For Al4Se3S3 (P2/m), the mean nearest-neighbour distance depends on the strain along [100] under uniaxial stress. This search finds the strain along [100] under uniaxial stress that gives a mean nearest-neighbour distance of 2.4030 Å, within 0.0008 Å. The calculations are done with PBE+D3(BJ) in VASP. Runs are possible only at the following settings: -1.5, -0.75, 0, +0.75 and +1.5 %.

The starting setting is -1.5 %. The calculated value there is 2.3861 Å. The value so far is too low. Since stretching a crystal usually moves its atoms apart, the next setting is taken from the side this points to. That setting is 0 %. It gives 2.3990 Å. Fitting a straight line to the last two runs gives an estimate of +0.47 %. The run is made at +0.75 %, the nearest available setting. The result is 2.4032 Å. The result is close enough to the target. The search finishes after three runs.